At which strain along the line at right angles to a shortest lattice vector under uniaxial stress does the mean nearest-neighbour distance of In4TeSeS2 (single layer) reach 2.6054 Å, within 0.0009 Å? Calculations with PBE in GPAW 26.7.0 answer this. Only the settings -2, -1, 0, +1 and +2 % are available for calculation.

Starting at +1 %, we get 2.6132 Å.

The current value is too high. It is known that stretching a crystal usually moves its atoms apart, so the search shifts to -1 % and finds 2.6049 Å.

The value falls inside the tolerance around the target, which ends the search after two runs.